Goal: find the pressure at which the density of ZrAl3 (I4/mmm) reaches 4.286 g/cm³, within 0.020 g/cm³. Calculated with r2SCAN in GPAW 26.7.0. The available settings are 0, 2.5, 5 and 7.5 GPa. Nothing in between can be run.

First calculation at 7.5 GPa gives 4.408 g/cm³. 2.5 GPa is next, because pressure raises the density and the value so far is too high. It gives 4.242 g/cm³.

A line through the last two points hits the target near 3.8 GPa. Closest option is 5 GPa. Got 4.327 g/cm³. 2.5 GPa and 5 GPa are neighbours, and the target of 4.286 g/cm³ falls between their results. Neither is close enough. The search ends without a match. Best is 5 GPa, at 4.327 g/cm³. Linear interpolation gives about 3.8 GPa for the target.